For MoS2 (P6_3/mmc), we vary the biaxial strain in the (0001) plane until the maximum zone-centre phonon frequency without LO shift matches 463.74 cm⁻¹ to within 0.70 cm⁻¹, calculated with vdW-DF-C09 in SIESTA 5.4.2. Only the settings -1, 0, +1 and +2 % are admissible for the calculations.

The search begins at 0 %, with a result of 468.42 cm⁻¹. With the result above the target and only one point available, a run at +2 % tests the direction. It returns 458.71 cm⁻¹. A straight line through the last two runs reaches the target at about +1.0 %. The nearest available setting, +1 %, gives 463.96 cm⁻¹. This value falls inside the tolerance, which concludes the search.